# Finding a crystal with the required band gap among crystals of three elements

Problem: which of the 11 crystals of three elements has a band gap of 2.798 eV, to within 0.200 eV? The band gap is calculated with mBJ in VASP 6.6.1, one candidate at a time. The crystal structures had previously been relaxed with r2SCAN.

Known values of mean atomic mass for the candidates:

```
candidate                  mean atomic mass (u)
SrZrO3 (P4mm)                              45.4
GeSn2Te3 (P-3m1)                          115.5
TiIrSb (half-Heusler)                     120.6
Si10GeSn (Pm)                              39.3
Ga2In3Sb5 (Cm)                            109.3
PbTiO3 (cubic perovskite)                  60.6
KTaO3 (cubic perovskite)                   53.6
BaZrO3 (cubic perovskite)                  55.3
Zn3BeTe4 (P-43m)                           89.4
ZnCS3 (R-3c)                               34.7
Y2Si2O7 (Fd-3m)                            31.5
```

Earlier results suggest that, for crystals of three elements, a higher mean atomic mass usually comes with a smaller band gap, so we choose accordingly.

The first candidate is TiIrSb. Its band gap comes out at 1.156 eV.

Too low, so Zn3BeTe4 is tried next, with its lower mean atomic mass of 89.4 u. Result: 2.733 eV.

We have found the crystal matching 2.798 eV, after two runs.